We look for a crystal with a work function of 4.555 eV, within 0.080 eV, among 13 films that contain silicon, calculating one candidate after another with r2SCAN in the unnamed plane-wave code.

The mean nearest-neighbour distance of every candidate is known from earlier calculations and is listed here.

| candidate | crystal structure | film | mean nearest-neighbour distance (Å) |
|---|---|---|---|
| TaWSi4(010) | Cmmm | 12.0 Å | 2.55 |
| WMoSi2C4(11-20) | P3m1 | 6.2 Å | 1.87 |
| LaCoSi(100) | P4/nmm | 8.0 Å | 2.45 |
| NiSi(001) | – | 14 Å, Ni at the surface | 2.26 |
| NiSi2(100) | I4/mcm | 11.0 Å | 2.33 |
| CoIrSiGe(100) | P2_1 | 9.4 Å | 2.36 |
| Si6GeC(11-20) | R3m | 7.4 Å | 2.16 |
| TiNbSiGe(010) | Cm | 9.1 Å | 2.56 |
| WMoSi4(100) | Cmmm | 6.7 Å | 2.54 |
| PtW3Si3Ge2(110) | – | 14 Å, Pt at the surface | 2.60 |
| La2GaCo2Si(100) | – | 8 Å, Ga at the surface | 2.46 |
| Pd2SiGe(010) | Pmc2_1 | 12.5 Å | 2.44 |
| NiPdSiGe(001) | P2_1 | 16.7 Å | 2.36 |

Previous results for films that contain silicon suggest a useful rule: where the mean nearest-neighbour distance is larger, the work function is mostly smaller. The search makes use of this.

The first candidate is Pd2SiGe(010), with a work function of 4.332 eV. Too low, so we turn to a smaller mean nearest-neighbour distance, choosing NiPdSiGe(001) (2.36 Å), which gives 4.523 eV. This crystal is the one the search set out to find.